We want to find the biaxial strain in the (10-10) plane at which ZnGeO3 (R-3) has a strain normal to the plane of 0.377 %, to within 0.080 %, using PBE calculations in GPAW. Calculations are available only at the following settings: -1, -0.5, +0.5 and +1 %.

A first calculation at +0.5 % yields -0.390 %. With the result too low, we can rely on a simple physical fact: a crystal that is stretched in a plane usually gets thinner across it. The setting that this suggests next is -0.5 %, and it gives 0.406 %. Since this agrees with 0.377 % within the tolerance, the search is complete after two runs.